**Finding the biaxial strain in the (001) plane at which BaZrTe6 (Amm2) reaches a target volume per atom**

We want the biaxial strain in the (001) plane at which BaZrTe6 (Amm2) has a volume per atom of 28.924 Å³. A tolerance of 0.100 Å³ is allowed. The runs use PBE+D3(BJ) in the unnamed code. The available settings are -3, -1.5, 0, +1.5 and +3 %. No other values can be run.

The first run is at 0 %. It gives 30.291 Å³. So far the value is too high. Physics helps here: stretching a crystal usually gives it more volume. The next run therefore uses -3 % and gives 28.891 Å³. This meets the target of 28.924 Å³. The search took two runs.